TiVMnFe (P4mm): adjusting pressure to obtain a required density

The density of TiVMnFe (P4mm) is to be brought to 7.47 g/cm³, within 0.02 g/cm³, by adjusting the pressure. All runs use PBEsol in VASP. Only the settings 0, 2.5, 5 and 10 GPa are accessible to the calculations.

The first run, at 2.5 GPa, gives 7.39 g/cm³. At this stage the result is too low. It is known that pressure raises the density. The search therefore moves to 10 GPa, where the value is 7.61 g/cm³. A straight line through the last two runs reaches the target at about 5.2 GPa. The nearest available setting, 5 GPa, gives 7.46 g/cm³. This meets the target within the tolerance. The search concludes after three runs.